Pressure and the band gap of H4CSN2 (Pnma)

Search for the pressure that brings the band gap of H4CSN2 (Pnma) to 3.084 eV, within 0.020 eV. The values are calculated with PBEsol+D3(BJ) in GPAW 26.7.0. A relaxation with r2SCAN+D3(BJ) preceded these calculations. Only the following settings are available: 0, 1.5, 3 and 4.5 GPa.

The first run is at 0 GPa. It gives 3.219 eV.

The first run used a setting at one end of the range. Its result was too high. Only settings on one side remain. The next run uses 3 GPa and gives 2.971 eV.

Draw a straight line through the last two results. It meets the target at roughly 1.6 GPa. Next run: 1.5 GPa, giving 3.076 eV.

The value 3.076 eV at 1.5 GPa is within tolerance. The search ends after three runs.

The runs described so far are listed below in order.

```
pressure (GPa)  band gap (eV)
0                       3.219
3                       2.971
1.5                     3.076
```